**A chosen mean nearest-neighbour distance for HfWN2 (P-6), reached by varying the biaxial strain in the (10-10) plane**

The target for HfWN2 (P-6) is a mean nearest-neighbour distance of 2.0755 Å, within 0.0010 Å. The setting to find is the biaxial strain in the (10-10) plane, and PBEsol calculations in VASP 6.6.1 are used for it. The available settings are -1.6, -0.8, 0, +0.8 and +1.6 %, and no others.

The search begins at +1.6 %, with a result of 2.0887 Å. So far the result is too high. We know that stretching a crystal usually moves its atoms apart. That points to +0.8 %, which gives 2.0864 Å. The last step helped but fell short, so we go on to 0 %, which gives 2.0842 Å. The direction is right but the step was too short. Going further, to −0.8 %, gives 2.0781 Å. That step went the right way but not far enough, so the next run is further on, at −1.6 %. It gives 2.0717 Å. No setting meets the target. −1.6 % and −0.8 % are neighbours, and 2.0755 Å lies between their results, but neither is within the tolerance. The closest is −0.8 %, at 2.0781 Å. A straight line between the two reaches 2.0755 Å at about −1.13 %.